# Finding the pressure that gives Ga2B2AsN3 (Pmm2) a chosen minimum direct gap

What pressure gives Ga2B2AsN3 (Pmm2) a minimum direct gap of 2.232 eV, within 0.020 eV? HSE06@PBE calculations in GPAW 26.7.0 provide the answer. Before these calculations, all structures had been relaxed with rev-vdW-DF2. The choice is limited to 0, 2, 4, 6 and 8 GPa, since runs are possible only there.

The search starts at 0 GPa, which gives 2.401 eV. At the first setting, which lies at one end of those available, the value is too high. It follows that the next candidate is 4 GPa. This run gives 2.099 eV.

A linear estimate from the last two runs puts the target near 2.2 GPa. The closest available setting is 2 GPa, which gives 2.231 eV. That is close enough to 2.232 eV. The search needed three runs in all.